For Na4SnS4 (P-42_1c), the strain along [110] under uniaxial stress giving a uniaxial stress of 0.49 GPa within 0.06 GPa is sought through PBE calculations in VASP 6.6.1. The accessible settings are limited to -2, -1, +1 and +2 %.

At −1 %, the initial calculation yields −0.29 GPa. Physical reasoning sets the next step: more stretching needs more tensile stress. As the value is too low, the search continues at +1 % and obtains 0.27 GPa. A straight line through the last two runs reaches the target near +1.8 %. The nearest available setting, +2 %, gives 0.53 GPa. This value is within the tolerance, and the search stops here after three runs.